Finding the biaxial strain in the (0001) plane at which TaVN2 (P-6m2) reaches a target volume per atom

The aim of this numerical experiment is to find the biaxial strain in the (0001) plane at which the volume per atom of TaVN2 (P-6m2) reaches 9.44 Å³, within 0.03 Å³, using PET-OMAD-S calculations in UPET. Within the present set of calculations, the setting can take only the values -2, -1, 0, +1 and +2 %, and values in between are not accessible.

We begin at +1 %, where the calculation yields 9.74 Å³.

As the current result is too high and stretching a crystal usually gives it more volume, the search continues on the side this indicates, with -1 %. That run gives 9.43 Å³. That is close enough to the target, so the search stops at this point, having taken two runs.